### Setting the biaxial strain in the (001) plane to match a wanted mean nearest-neighbour distance for TaNbRu2 (P4/mmm)

We want to find the biaxial strain in the (001) plane at which TaNbRu2 (P4/mmm) has a mean nearest-neighbour distance of 2.6923 Å, give or take 0.0006 Å. The runs use PBEsol in VASP 6.6.1. Only the following settings are available for runs: -1.6, -0.8, 0, +0.8 and +1.6 %.

We start at 0 % and get 2.6967 Å. The current result is too high. It is known that stretching a crystal usually moves its atoms apart, so the search continues with -0.8 %. This gives 2.6934 Å. We are getting closer but are not there yet, so we continue to -1.6 % and obtain 2.6919 Å. That is close enough to 2.6923 Å, and the search ends after three runs. Interpolated between runs, the setting for exactly 2.6923 Å comes to about -1.387 %.